Screening crystals that contain germanium for a target minimum direct gap

Using VASP with G0W0@PBE, I determine which of 16 crystals that contain germanium has a minimum direct gap of 1.87 eV, to within 0.20 eV, by calculating one candidate after another. For the structures, I used those obtained earlier by relaxation with PBEsol.

For every candidate I already have the mean atomic mass:

```
candidate  structure  mean atomic mass (u)
HfGe3O8        P-42m                  43.7
BeGeP2         I-42d                  35.9
GeSnTe2           Cm                 111.6
GeSnO3          Amm2                  47.9
Li2GeN2       I4/mmm                  22.9
SiGe3O8         C2/m                  31.2
ZnGeO3           R3c                  37.2
K2GeF6         P-3m1                  29.4
Si5Ge           Imm2                  35.5
MgGeO2        Cmc2_1                  32.2
Si5Ge          I-4m2                  35.5
SiGe           I-4m2                  50.4
ZrTiGe2O6      Fm-3m                  38.0
Si3Ge          P-6m2                  39.2
SiGe            Imm2                  50.4
GeO2           I-42d                  34.9
```

I guide the choice by a trend seen in earlier results for crystals that contain germanium: those with a higher mean atomic mass mostly have a smaller minimum direct gap.

Run 1: K2GeF6, with a minimum direct gap of 10.52 eV. Since the result exceeds the target, I choose GeSnTe2, with a higher mean atomic mass of 111.6 u. It yields 0.38 eV. The value is below the target. I move to SiGe (Imm2), whose mean atomic mass is lower (50.4 u), and obtain 0.96 eV. The last value is too low. I continue with Si3Ge, whose mean atomic mass of 39.2 u is lower, and get 1.30 eV. Too low. The next candidate has a lower mean atomic mass: GeO2 (34.9 u). The result is 6.75 eV. The last value is too high. I continue with ZrTiGe2O6, whose mean atomic mass of 38.0 u is higher, and get 1.82 eV. This is the crystal sought. The search is complete.